The question is which of 10 crystals of space group P2_1/c has a band gap of 3.1 eV, within 0.1 eV. I calculated candidates one at a time using WC in SIESTA.

From earlier calculations I have the volume per atom for every candidate:

```
candidate  volume per atom (Å³)
Ni2SiGe                   12.63
FeAsS                     14.17
Sr2ZnWO6                  12.49
Na2ZnS2                   21.08
NaCO2                     11.88
CdCoSb4                   23.43
CdNiSb4                   23.74
HfO2                      11.38
HfSe2                     22.57
Pt2SiGe                   15.82
```

Earlier results for crystals of space group P2_1/c show that those with a larger volume per atom mostly have a smaller band gap. I used this to guide the choice.

First candidate: Pt2SiGe, with 0.0 eV.

Since the result is below the target, I picked NaCO2, with a smaller volume per atom of 11.88 Å³. Its result is 3.3 eV.

By a straight line through the two latest results, the target lies near a volume per atom of 12.12 Å³. So next is Sr2ZnWO6, at 12.49 Å³: 3.0 eV.

That is close enough to 3.1 eV, so the search ends with this crystal.